Control of the lattice parameter c of MoS2 (P6_3/mmc) by pressure

Using VASP 6.6.1 with rev-vdW-DF2, we search for the pressure that brings the lattice parameter c of MoS2 (P6_3/mmc) to 12.047 Å within 0.030 Å. Calculations are available only at 0, 1.5, 3 and 4.5 GPa.

The first run, at 0 GPa, gives 12.325 Å. Because pressure usually shortens the lattice parameters, a value that is too high points to 1.5 GPa. It gives 12.067 Å. With this result within tolerance, the search for 12.047 Å ends.